Using PBEsol in VASP, runs at several settings of the share of Se replaced by S are made until the mean nearest-neighbour distance of In2CdSe4 (I-4) lies within 0.01 Å of 2.48 Å. The available settings are limited to 0, 25, 50, 75 and 100 %.

The first run, at 75 %, gives 2.50 Å.

This is too high, and one run does not show in which direction to go, so a second run is made at 100 %. It gives 2.48 Å.

This meets the target of 2.48 Å within the tolerance, and no further runs are needed.